The minimum direct gap of Si5SnC6 (P3m1) as a function of strain along [0001] under uniaxial stress

We search for the strain along [0001] under uniaxial stress that brings the minimum direct gap of Si5SnC6 (P3m1) to 2.646 eV, with a tolerance of 0.006 eV. Each run uses GFN1-xTB in tblite 0.8.0. The calculations can be set up for the following settings and no others: 0, +0.8, +1.6 and +2.4 %.

A first run at +1.6 % returns 2.598 eV. Too low, but a single point does not tell the direction. The second run, at 0 %, gives 2.665 eV. A straight line through the last two runs reaches the target at about +0.45 %. The nearest available setting is +0.8 %, which gives 2.634 eV. The search ends without a setting inside the tolerance. The results for 0 % and +0.8 %, which are neighbours, enclose the target of 2.646 eV. Of these, +0.8 % comes closest with 2.634 eV. Drawing a straight line between them gives about +0.49 % for the target.